Target for this search: a density of 12.75 g/cm³ for Ru6WMo (P-6m2), within 0.01 g/cm³, set by choosing the strain along [0001] under uniaxial stress. The runs are done with PBE in VASP. For now, the runs are limited to the settings -2, -1, 0, +1 and +2 %.

A first run at +1 % comes out at 12.82 g/cm³. The value so far is too high. Because stretching a crystal usually lowers its density, the next run uses +2 %, which gives 12.75 g/cm³. The search is complete after two runs, since the value meets the tolerance.